A wanted density of states near the Fermi level for ScAl (CsCl type): finding the right thickness of a film with (110) faces

At which thickness of a film with (110) faces does the density of states near the Fermi level of ScAl (CsCl type) come to 0.584 states/eV per atom, within 0.010 states/eV per atom? This is found out here by a series of calculations with RPBE, carried out in VASP. Before these calculations, the crystal structures had been relaxed with PBEsol. Calculations can be run only at the following settings: 7.1, 11.8, 16.6 and 21.3 Å.

A value of 1.025 states/eV per atom is found in the first run, which is made at 7.1 Å. The first run was made at an end of the range, and the value obtained was too high. Only the settings on one side therefore remain, so 16.6 Å is tried next. It gives 0.549 states/eV per atom. Since the target falls between the values found at 7.1 Å and 16.6 Å, a setting between them is chosen next: 11.8 Å. This gives 0.586 states/eV per atom. The result is close enough to the target, 0.584 states/eV per atom, and no further runs are needed. In total, three runs were made.